## Looking through films that contain germanium for the right work function

Here is how I searched 12 films that contain germanium for a work function of 4.63 eV, to within 0.09 eV. Each candidate was calculated separately with PBE in GPAW. Here is the mean nearest-neighbour distance for each candidate, taken from earlier calculations:

| candidate | crystal structure | film | mean nearest-neighbour distance (Å) |
|---|---|---|---|
| Ge5Te2O8(001) | – | 9 Å, Te at the surface | 1.930 |
| NiPdGe2(100) | Pmn2_1 | 3.6 Å | 2.476 |
| YGe(001) | Cmcm | 11.9 Å | 2.800 |
| NiRuGe2(010) | Pmn2_1 | 17.0 Å | 2.421 |
| TiVGe2(100) | Immm | 7.1 Å | 2.568 |
| SrRh2Ge2(101) | I4/mmm | 3.9 Å | 2.558 |
| NiPtSiGe(010) | Pmc2_1 | 6.0 Å | 2.353 |
| TiPtSiGe(010) | Pmc2_1 | 19.6 Å | 2.511 |
| Ge4Cl(0001) | – | 13 Å, H-capped, Cl at the surface | 2.366 |
| SrGe2(11-20) | – | 8 Å, Sr at the surface | 2.798 |
| TiTaGe2(010) | Amm2 | 7.6 Å | 2.650 |
| TaGe2(0001) | P6_222 | 6.8 Å | 2.670 |

From what we already know about films that contain germanium, a smaller work function usually comes with a larger mean nearest-neighbour distance. That guided the next pick. For TiVGe2(100), my first calculation, I got 4.06 eV. That was too low. I tried NiRuGe2(010) next, with a mean nearest-neighbour distance of 2.421 Å, which is smaller, and found 4.49 eV. From a linear estimate based on the last two results, the target should be near a mean nearest-neighbour distance of 2.373 Å. The closest remaining candidate is Ge4Cl(0001), at 2.366 Å, which gave 5.93 eV. The search has come up empty. From what I have computed so far, and from the rule that steered the search, the mean nearest-neighbour distance of the crystal we are after ought to lie between 2.366 Å and 2.421 Å. None of the untried candidates has a value there. For NiRuGe2(010) I found 4.49 eV, which is the closest result.